## Pressure as a control parameter for the volume per atom of WMo (Cmme)

The question addressed here is the pressure needed for the volume per atom of WMo (Cmme) to reach 15.405 Å³ within 0.030 Å³. It is answered by vdW-DF-cx calculations run in SIESTA 5.4.2. Calculations are available only at 0, 3, 6 and 12 GPa.

The search starts at 0 GPa, where the result is 15.706 Å³. It is known that pressure lowers the volume per atom. Given a result that is too high, the search continued with 3 GPa, which gave 15.556 Å³.

From a linear estimate through the last two points, the target lies at about 6.0 GPa. The next run therefore uses 6 GPa and gives 15.411 Å³. The search ends at 6 GPa with a value of 15.411 Å³, which lies within the tolerance.

The following table summarises every run discussed above, listed in the order of execution.

\begin{tabular}{lr}
\hline
pressure (GPa) & volume per atom (Å³) \\
\hline
0 & 15.706 \\
3 & 15.556 \\
6 & 15.411 \\
\hline
\end{tabular}